### Choosing the biaxial strain in the (10-10) plane that gives Al3Sb2As (P3m1) a target maximum zone-centre phonon frequency without LO shift

Problem: at which biaxial strain in the (10-10) plane does the maximum zone-centre phonon frequency without LO shift of Al3Sb2As (P3m1) reach 365 cm⁻¹, within 1 cm⁻¹? We answer this with PET-OMAD-S calculations in UPET. Calculations are available only at the following settings: -3, -2, -1 and 0 %.

The first run, at 0 %, gives 346 cm⁻¹. Since the opening run sat at an end of the available settings and fell short of the target, the search can move in one direction only. The next candidate is -1 %, which yields 353 cm⁻¹. The linear estimate from the last two runs is about -2.7 %. Taking the nearest setting, -3 %, we find 365 cm⁻¹. Since this result is within the tolerance of the target, no further run is needed.